This search goes through 13 sulfur-doped crystals to find one with a substitution energy of 0.96 eV, within 0.20 eV. The substitution energy is calculated for one candidate at a time, using MACE-MPA-0 in MACE.

We start from the distance to the site's neighbours of the candidates, which earlier calculations have already provided.

| candidate | crystal structure | defect | mean distance to neighbours (Å) |
|---|---|---|---|
| Ga4AsP3 | R3m | S-doped, cell of 32 atoms | 2.485 |
| Zr2Hf2CN3 | R3m | S-doped, cell of 32 atoms | 2.455 |
| ThN | rock salt | S-doped, cell of 32 atoms | 2.740 |
| TaNbC2 | P-6m2 | S-doped, cell of 32 atoms | 2.373 |
| Si5GeN8 | Pm | S-doped, cell of 28 atoms | 2.108 |
| Al2In2PN3 | Cm | S-doped, cell of 32 atoms | 2.353 |
| Mg2SiGeN4 | P2_1 | S-doped, cell of 32 atoms | 2.307 |
| ScInN2 | P4/mmm | S-doped, cell of 32 atoms | 2.489 |
| TiAlC2 | R-3m | S-doped, cell of 28 atoms | 2.371 |
| ScTaC2 | R-3m | S-doped, cell of 28 atoms | 2.445 |
| LiTaO3 | R3c | S-doped, cell of 40 atoms | 2.352 |
| Ge4P2BrCl | – | S-doped, sheet, cell of 32 atoms | 2.320 |
| Ca2SiO4 | I4/mmm | S-doped, cell of 35 atoms | 2.199 |

Among sulfur-doped crystals, a larger distance to the site's neighbours has mostly gone together with a lower substitution energy in earlier results, which helps guide the choice here. First up is S-doped TiAlC2, with a substitution energy of -1.70 eV. That is too low, so we pick a crystal with a smaller distance to the site's neighbours next: S-doped Ca2SiO4, whose distance to the site's neighbours is 2.199 Å. It gives 6.44 eV. Drawing a straight line through the last two points, the target should be near a distance to the site's neighbours of 2.315 Å. We take S-doped Ge4P2BrCl (2.320 Å), the nearest one left, and get 0.68 eV. A straight line through the last two results puts the target at a distance to the site's neighbours of about 2.314 Å. Of the candidates left, S-doped Mg2SiGeN4 comes nearest (2.307 Å), and it gives 1.64 eV. The search ends here. From the numbers so far and the rule guiding the search, the crystal we want needs a distance to the site's neighbours somewhere between 2.307 Å and 2.320 Å. None of the candidates still untested falls in that range, so we are stopping. The best we saw was S-doped Ge4P2BrCl, with 0.68 eV.